This search looks for a crystal with a maximum zone-centre phonon frequency without LO shift of 201.6 cm⁻¹, within 20.0 cm⁻¹, among 11 crystals of two elements. Each candidate in turn gets an LDA calculation in CP2K. Earlier calculations give the mean nearest-neighbour distance of each candidate, as listed below.

```
candidate	structure	mean nearest-neighbour distance (Å)
MoO3	P2_1/m	1.77
TiAl	P4/mmm	2.76
AlP	P6_3/mmc	2.33
InP	wurtzite	2.53
Si5Sn3	Amm2	2.44
MnI2	CdI2 type	2.84
SiGe	I-4m2	2.54
TiO2	P4_2/mnm	1.93
Si7Ge	Pmm2	2.34
TiAl3	I4/mmm	2.66
CdCl2	R-3m	2.62
```

The search draws on earlier results for crystals of two elements, which show that a larger mean nearest-neighbour distance mostly comes with a lower maximum zone-centre phonon frequency without LO shift.

For the first candidate, InP, the calculation yields a maximum zone-centre phonon frequency without LO shift of 336.0 cm⁻¹. The result lies above the target. We move to a larger mean nearest-neighbour distance and take TiAl3 (2.66 Å), which yields 358.2 cm⁻¹. For TiAl3, the rule of thumb fails: the result moves away from the target. The mean nearest-neighbour distance is therefore only a rough guide, and we keep searching. To bring the result down toward the target, we choose a larger mean nearest-neighbour distance: MnI2 with 2.84 Å, giving 192.6 cm⁻¹. This crystal is the one the search looks for, so the search ends here.